**Ga2O3 (C2/m): volume per atom as a function of strain along [010] under uniaxial stress**

This entry seeks the strain along [010] under uniaxial stress at which Ga2O3 (C2/m) has a volume per atom of 11.003 Å³. A deviation of 0.008 Å³ is accepted. The runs use CHGNet 0.3.0 in the chgnet package. Runs are available only at the following settings: 0, +1.2, +2.4 and +3.6 %.

The search starts at 0 %. The value there is 10.955 Å³. It is known that stretching a crystal usually gives it more volume. The value reached so far is too low. The next run therefore uses +1.2 %. Its result is 11.007 Å³. The result matches the target of 11.003 Å³ within the tolerance. The search stops after two runs.